Using the unnamed code with PBEsol, runs at several settings were made to find the biaxial strain in the (001) plane at which the minimum direct gap of Ga2AsP (Pmn2_1) is 0.98 eV, within 0.02 eV. Only the settings -2, -1, 0, +1 and +2 % were available for the runs.

A first run was made at 0 % and gave 1.03 eV. As the value so far is too high and one run gives no direction, a second calculation at -2 % was carried out, with the result 1.11 eV.

Drawing a straight line through the last two results, the target would be reached at about +1.2 %. The closest setting available is +1 %, and it gives 0.95 eV. Neither 0 % nor +1 % meets the tolerance, although the target of 0.98 eV lies between their results and the two settings are neighbours. The closest result is 0.95 eV, from +1 %. Drawing a straight line between both results gives about +0.6 % for the target.